Goal: the biaxial strain in the (001) plane at which the density of Zn2HgSn3P6 (P-4m2) reaches 5.148 g/cm³, within 0.010 g/cm³. Calculations use PET-OMat-S in UPET. Calculations can be done for -3, -1.5, 0, +1.5 and +3 % and for no other settings.

At 0 %, the first calculation gives 4.991 g/cm³. Stretching a crystal usually lowers its density. The value so far is too low. So −3 % is tried next. It gives 5.146 g/cm³. This is within the tolerance. The search ends here.